Tuning the volume per atom of PbSe (rock salt) through the share of Pb replaced by Sn

This study searches for the share of Pb replaced by Sn that brings the volume per atom of PbSe (rock salt) to 28.396 Å³, to within 0.100 Å³, using PBEsol calculations in GPAW. Runs can be performed at 0, 25, 50, 75 and 100 %, and at no settings in between.

A first calculation at 75 % returns 26.638 Å³. The result falls short of the target, and one run is not enough to tell which way to go. At 50 %, the second run yields 27.213 Å³. The direction was correct, but the step fell short. Continuing to 0 % gives 28.338 Å³. This is within the tolerance of the target, so the search ends here.